### Finding the pressure at which AlGaCu6 (Pmm2) has a desired volume per atom

This study addressed the pressure required for a volume per atom of 11.256 Å³ in AlGaCu6 (Pmm2), within 0.050 Å³. The volume per atom was calculated with PET-OMAD-S using UPET. Only the settings 0, 5, 10 and 15 GPa were available for the calculations.

The starting point was 15 GPa, with a result of 10.950 Å³. Because pressure lowers the volume per atom and the last result was too low, the search proceeded to 5 GPa. This run gave 11.569 Å³. A linear estimate from the last two runs placed the target near 10.1 GPa. The run at 10 GPa, the closest available setting, yielded 11.234 Å³. With this value within the tolerance, the search ended.